For MgO (rock salt), I searched for the share of Mg replaced by Zn that gives a density of 6.1 g/cm³ within 0.2 g/cm³, using calculations with MACE-MPA-0+D3(BJ) in MACE 0.3.16. Runs were possible only at 0, 25, 50, 75 and 100 %, so I had to choose from these values.

My first run, at 0 %, gave 3.6 g/cm³. Since I had started at one end of the range and the result was too low, I could only move in one direction. I chose 25 % next, and it gave 4.4 g/cm³. A linear estimate from the last two runs put the target at about 78 %. I could not use that value exactly, so I ran 75 % instead and obtained 6.0 g/cm³. Because this result is within the tolerance of the target, I did not need any further runs.